The task is to find which of 12 crystals of space group Amm2 has a bulk modulus of 34.18 GPa, within 7.00 GPa. The bulk modulus is calculated for one candidate at a time, with MACE-MPA-0 in MACE 0.3.16. We begin from the volumes per atom obtained in earlier calculations, shown for each candidate in the table that follows.

\begin{tabular}{lr}
\hline
candidate & volume per atom (Å³) \\
\hline
Ti3Cd2Ni3Si & 14.914 \\
SiSn3C4 & 14.848 \\
Ni5PdGe3 & 12.568 \\
CaMgTi4O8 & 10.570 \\
Zr3TiN4O2 & 17.222 \\
Al2Ga2In4Sb3As5 & 28.765 \\
BaTiSe3 & 26.601 \\
Al2Ga2As3P & 22.810 \\
Zn2Be & 12.369 \\
LiNi3Cu3Ge & 11.701 \\
NbWSi3Ge & 14.307 \\
Ta3Nb3Si4 & 15.442 \\
\hline
\end{tabular}

To decide which candidate to try, we rely on earlier results for crystals of space group Amm2, in which those with a larger volume per atom mostly have a lower bulk modulus.

The first candidate is Zn2Be, whose bulk modulus comes out at 86.68 GPa. The result is too high, so we pick Zr3TiN4O2, which has a larger volume per atom of 17.222 Å³. Its calculation gives 131.32 GPa. This goes against the rule of thumb, since Zr3TiN4O2 lands further from the target. Other things than the volume per atom matter too, and the search carries on. Since the result is above the target, we turn to a crystal with a larger volume per atom, namely BaTiSe3 (26.601 Å³). It gives 38.62 GPa. This crystal satisfies the target of 34.18 GPa, which ends the search.